Searching crystals that contain nickel for a target Young's modulus

We search 12 crystals that contain nickel for a Young's modulus of 184.53 GPa, with a tolerance of 1.00 GPa. Candidates are calculated one by one using MEAM in LAMMPS.

Previous calculations provide the volume per atom of each candidate. The table lists them.

| candidate | volume per atom (Å³) |
|---|---|
| Fe8Co7Ni (P4/mmm) | 11.65 |
| MnCo2Ni (P4mm) | 11.25 |
| Ni3Pt5 (Cmm2) | 13.62 |
| Ni3Pd (Cu3Au type) | 12.10 |
| Fe2Co2Ni (R3m) | 11.34 |
| FeCo2Ni2 (C2/m) | 11.22 |
| FeCoNi6 (Fm-3m) | 11.12 |
| MnFeCo3Ni3 (R-3m) | 11.24 |
| MnFeNi2 (I-4m2) | 11.59 |
| Mn2FeCo2Ni7 (Pm) | 11.27 |
| AlNi (P4/mmm) | 11.91 |
| Fe2CoNi2 (I4mm) | 11.34 |

Earlier results for crystals that contain nickel suggest a rule. Those with a larger volume per atom mostly show a lower Young's modulus, and this steers the choice.

Starting with MnFeNi2, we get 163.08 GPa. The value is too low. FeCoNi6, with a smaller volume per atom of 11.12 Å³, comes next and gives 225.31 GPa. Since the value is above the target, the next choice is Fe2Co2Ni, whose volume per atom is larger at 11.34 Å³. The result is 184.22 GPa. This crystal meets the target of 184.53 GPa, and the search stops here.